### Search over pressure for a target lattice parameter c of Ga2O3 (R-3c)

Task: find the pressure at which Ga2O3 (R-3c) has a lattice parameter c of 13.42 Å (tolerance 0.01 Å). Calculations are run with PBE in GPAW 26.7.0. The available settings are limited to 0, 3, 6 and 12 GPa.

Run 1, at 3 GPa: 13.62 Å. Result so far: too high. It is known that pressure usually shortens the lattice parameters. Accordingly, 6 GPa was run next and gave 13.55 Å.

By a straight line through the two latest results, the target lies at about 11.6 GPa. The run at 12 GPa, nearest to it, gives 13.42 Å. This is within the tolerance, and the search ends.